The goal is to find the biaxial strain in the (001) plane that gives LaSb (rock salt) a mean nearest-neighbour distance of 3.2402 Å, within 0.0006 Å. Calculations with PBEsol in CP2K 2026.2 are used for this. The set of possible settings is 0, +0.5, +1 and +1.5 %, and no others can be run.

A first run is made at 0 %. It gives 3.2480 Å. A value above the target at the end of the range leaves only one direction open. The run with +0.5 % comes next and gives 3.2449 Å. The result is closer to the target, but not close enough. I continued in the same direction to +1 %. There the result is 3.2417 Å. The value moved toward the target, but it did not reach it. So I went further, to +1.5 %. The result is 3.2386 Å. No setting meets the target of 3.2402 Å. It falls between the results for +1 % and +1.5 %, which are neighbours. Both results miss the tolerance. The best choice is +1 %, which gives 3.2417 Å. Linear interpolation puts the target at about +1.24 %.